## Determination of the pressure required for a given lattice parameter b of HfAl (Cmcm)

This section determines, by calculation with PET-OMAD-S in UPET, the pressure that gives HfAl (Cmcm) a lattice parameter b of 10.60 Å to within 0.02 Å. At settings other than 0, 5, 10, 15 and 20 GPa, no runs could be done.

The search begins at 0 GPa, where the result is 10.83 Å. It is known that pressure usually shortens the lattice parameters. With the current value too high, the search therefore moves to 10 GPa, where the result is 10.59 Å.

The deviation from the target is now within the tolerance, and the search is concluded. The interpolated setting for exactly 10.60 Å is about 9.58 GPa.